This entry searches 11 crystals that contain tellurium for a density of 5.3 g/cm³ within 0.1 g/cm³, calculating one candidate at a time by vdW-DF3-opt2 in Quantum ESPRESSO. The mean atomic mass of each candidate is already known and is listed below.

| candidate | structure | mean atomic mass (u) |
|---|---|---|
| In2TeSe | Cm | 109 |
| In4CuAgAs2Te4 | C222 | 108 |
| Pb3Te2Se | P-3m1 | 159 |
| Li2Ga2TeS3 | C2 | 47 |
| AlGeTe3 | P-31m | 96 |
| Cd3Te2Se | P-3m1 | 112 |
| CdAg2SiTe4 | I-42m | 108 |
| CdTe | rock salt | 120 |
| InTe | R3m | 121 |
| Te2S | Fmmm | 96 |
| Sn3Te2Se | P-3m1 | 115 |

Earlier results for crystals that contain tellurium show that those with a higher mean atomic mass mostly have a higher density, and I use this to guide the choice.

For Li2Ga2TeS3, the first candidate, the result is 3.6 g/cm³. The result stays under the target, so the next candidate should have a higher mean atomic mass. For AlGeTe3, with 96 u, I get 5.4 g/cm³. So this is the crystal the search was meant to find.